Calculations with PET-OMAD-S, run in UPET, were set up to find the share of Ca replaced by Sr at which the density of Ca2ZnN2 (I4/mmm) reached 3.670 g/cm³, give or take 0.060 g/cm³. Only a fixed set of settings was available for the simulations: 0, 25, 50, 75 and 100 %.

The first run, at 75 %, gave 4.552 g/cm³. The first value was too high. Without knowing which way to move, we ran a second calculation at 100 %, which gave 4.817 g/cm³. The change was in the wrong direction, so 50 % was tried next and gave 4.283 g/cm³.

Since the last step had not gone far enough, a run at 25 % followed. It gave 3.992 g/cm³. The change was in the right direction but too small, so 0 % was tried next and gave 3.690 g/cm³. With that, the target of 3.670 g/cm³ was met, and the search stopped.

All of these runs are collected in the following table, in the order they were carried out.

| share replaced (%) | density (g/cm³) |
|---|---|
| 75 | 4.552 |
| 100 | 4.817 |
| 50 | 4.283 |
| 25 | 3.992 |
| 0 | 3.690 |